**Finding a suitable minimum direct gap among crystals that contain gallium**

The aim is to find, among 14 crystals that contain gallium, a crystal with a minimum direct gap of 1.25 eV, allowing 0.08 eV. Calculations with PBEsol in VASP are done for one candidate after another. The known mean atomic mass of each candidate is shown below.

| candidate | mean atomic mass (u) |
|---|---|
| AlGaInN3 (Cmc2_1) | 42 |
| Ga7AsP6 (R3m) | 53 |
| Ba4AlGa3Si4H4 (P3m1) | 56 |
| AlGa6Sb7 (Imm2) | 93 |
| ScGaCu2O4 (C2/m) | 38 |
| Al6GaAs7 (I-4m2) | 54 |
| GaB2PN2 (I-4m2) | 25 |
| GaBSbAs (R3m) | 69 |
| Ga2O3 (Ia-3) | 37 |
| Y3AlGa2N6 (Cm) | 43 |
| Al2Ga2SiO8 (Cm) | 27 |
| Ga2BiSe4 (P4/nnc) | 95 |
| AlGaAg2Te4 (I-4) | 103 |
| AlGa2InP4 (P-42m) | 51 |

Earlier results give a useful pointer here: among crystals that contain gallium, those with a higher mean atomic mass tend, in most cases, to have a smaller minimum direct gap.

A first calculation on Ba4AlGa3Si4H4 yields 0.96 eV. Being below the target, this result leads us to AlGa2InP4, which has a lower mean atomic mass of 51 u. The calculation returns 1.37 eV. From a linear estimate based on the last two results, the target should lie at a mean atomic mass near 52 u. The nearest remaining candidate, Ga7AsP6 at 53 u, gives 1.27 eV. Since this result falls within the tolerance, this is the crystal that was sought, found after three runs.